### Search for a target volume per atom among crystals that contain arsenic

This search aims to identify, among 13 crystals that contain arsenic, one whose volume per atom equals 17.0 Å³ within 0.6 Å³. The volume per atom of each candidate is computed individually with PBEsol in VASP.

The following table lists the candidates with their previously known mean atomic mass.

| candidate | structure | mean atomic mass (u) |
|---|---|---|
| BAsI6 | Cm | 106 |
| Ga3AlAs4 | P-43m | 67 |
| La2ScAs3 | R-3m | 91 |
| GaTl2As3 | I-4m2 | 117 |
| SiAsP3 | cubic perovskite | 39 |
| Cu3AsSe4 | I-42m | 73 |
| AlGaAsN | P3m1 | 46 |
| BaPd2As2 | P4/mmm | 100 |
| In2SbAs | P1 | 107 |
| Ga2AsN | P3m1 | 57 |
| InAs | I-4m2 | 95 |
| LaAs | rock salt | 107 |
| CdAs2 | I4_122 | 87 |

Earlier results show a trend for crystals that contain arsenic: those with a higher mean atomic mass mostly have a larger volume per atom. Candidates are chosen with this in mind. The first calculation concerns CdAs2. Its volume per atom comes out at 24.7 Å³. Since the value exceeds the target, the next candidate should have a lower mean atomic mass. The calculation for Ga3AlAs4, whose mean atomic mass is 67 u, gives 22.8 Å³. The result lies above the target. Moving to a lower mean atomic mass, the next candidate is AlGaAsN (46 u), which gives 16.5 Å³. The result matches the target of 17.0 Å³ within the tolerance, so this crystal is the one sought, found after three runs.